PET-OMAD-S calculations in UPET locate the strain along [11-20] under uniaxial stress that gives SiGe2 (P3m1) a volume per atom of 21.824 Å³, within 0.020 Å³. The setup permits calculations at -2, -1, 0, +1 and +2 % and at no other settings.

The search begins at 0 %, which gives 21.722 Å³. The current result is too low, and stretching a crystal usually gives it more volume. The search therefore tries +1 % next and obtains 21.834 Å³. This lies within the tolerance around the target of 21.824 Å³, so the search stops after two runs.